### Determination of the share of As replaced by P at which CoNiAs2 (Pmma) attains a target density

The aim is to find the share of As replaced by P at which the density of CoNiAs2 (Pmma) equals 7.453 g/cm³ to within 0.090 g/cm³. Calculations were performed with PET-OMat-S in UPET. The computed settings are restricted to 0, 25, 50, 75 and 100 %.

The initial calculation at 100 % yields 6.107 g/cm³. An end setting was used first and its value is too low. Only one side is left to search, and 50 % comes next, with 7.073 g/cm³.

Drawing a straight line through the last two points places the target at about 30 %. The run at 25 %, the nearest available setting, gives 7.493 g/cm³. This meets the target within the tolerance, so the search terminates.